**Searching crystals that contain gallium for a target band gap**

Which of these 13 crystals that contain gallium reaches a band gap of 4.127 eV, to within 0.100 eV? To find out, we run PBE calculations in VASP 6.6.1, one crystal after another. Each candidate's formation energy is known from previous calculations and is listed below.

| candidate | structure | formation energy (eV/atom) |
|---|---|---|
| Al4GaSb5 | R3m | -0.1645 |
| GdGa3O6 | R3 | -2.1713 |
| AlGaTeO6 | P-42_1m | -1.8043 |
| AlGaSbAs | Pm | -0.2506 |
| LiGa3 | Cu3Au type | -0.1881 |
| Li2AlGaGe2 | F-43m | -0.2812 |
| Al2Ga3P5 | I-4m2 | -0.5051 |
| Sr2TaGaO6 | C2/m | -2.7677 |
| GaAuTe2 | C2/m | -0.1215 |
| AlGaInBN4 | Pm | -0.4785 |
| ZnGaTlO4 | R3m | -1.2937 |
| Sc4AlGaN6 | Pmmm | -1.3986 |
| ScGaN2 | Pmc2_1 | -1.0121 |

Among crystals that contain gallium, a higher formation energy has mostly gone with a smaller band gap in earlier results, and the search uses this to choose candidates.

We start with ScGaN2, which gives 2.383 eV. The result is below the target. Next is GdGa3O6, whose formation energy is lower at -2.1713 eV/atom, and it comes out at 2.434 eV. We need to go up, so we try Sr2TaGaO6, whose formation energy of -2.7677 eV/atom is lower. The calculation gives 4.058 eV. The result lies within the tolerance, which makes this crystal the answer.